The question was which of 14 crystals that contain titanium would reach a density of 4.999 g/cm³, to within 0.300 g/cm³. To answer it, the density was calculated for one candidate after another with r2SCAN, using the unnamed plane-wave code. For all candidates, the mean atomic mass was already available, as shown in the table.

| candidate | mean atomic mass (u) |
|---|---|
| TiAl5 (C2/m) | 30.5 |
| ZrHf2TiN2 (Amm2) | 87.3 |
| ZrTiC2 (P-3m1) | 40.8 |
| Ti4PdPt3Ge4 (P-43m) | 97.8 |
| Ba2TiPbO6 (Amm2) | 62.6 |
| Ti5Cu3 (P4/mmm) | 53.7 |
| Ti2CN (R3m) | 30.4 |
| Ti3GeO8 (P312) | 28.7 |
| Hf4TiC2N3 (R3m) | 82.8 |
| Ti2InC (P6_3/mmc) | 55.6 |
| TiNiO3 (R-3) | 30.9 |
| ZrTi2C3 (Immm) | 37.2 |
| TiHgPt2 (Heusler) | 159.7 |
| TiNb3N4 (Imm2) | 47.8 |

The choice was guided by earlier results for crystals that contain titanium, in which a higher mean atomic mass was mostly found together with a higher density. The search began with Ti5Cu3. Its density came out as 5.970 g/cm³. Since the result was above the target, I moved to a lower mean atomic mass and took ZrTiC2 (40.8 u). This gave 5.826 g/cm³. This was too high, so a crystal with a lower mean atomic mass was chosen next: TiNiO3, whose mean atomic mass was 30.9 u. It gave 5.132 g/cm³. This crystal was therefore the one sought, found after three runs.